It is to be determined at which biaxial strain in the (001) plane a density of 8.70 g/cm³ ± 0.01 g/cm³ is obtained for FeNi3 (Cu3Au type). SevenNet-l3i5 calculations are run in SevenNet for this. The runs are restricted to 0, +1, +2 and +3 %.

A first run at +3 % gives 8.52 g/cm³. It is known that stretching a crystal usually lowers its density. With the current value too low, the search was therefore moved to +2 %, which gave 8.57 g/cm³. The linear estimate from the last two runs is about −0.6 %. At 0 %, the closest setting available, 8.70 g/cm³ is obtained. With this, the target of 8.70 g/cm³ is met within the tolerance, and the search is ended.